The formation energy of AlAgSe2 (I-42d) depends on the share of Se replaced by S. Target: -0.575 eV/atom, tolerance 0.007 eV/atom. Each run is an rMS-RPBEl calculation in VASP. The calculations cover 0, 25, 50, 75 and 100 %. No other settings are available.

We begin at 75 % and get -0.665 eV/atom.

That is too low. One run does not show which way to go, so a second run is made at 100 %. It gives -0.701 eV/atom.

That step moved away from the target. A run on the other side, at 25 %, gives -0.600 eV/atom.

A linear estimate puts the target near 6 %. The run at 0 %, the nearest available, gives -0.571 eV/atom.

This is within the tolerance. The search ends after four runs.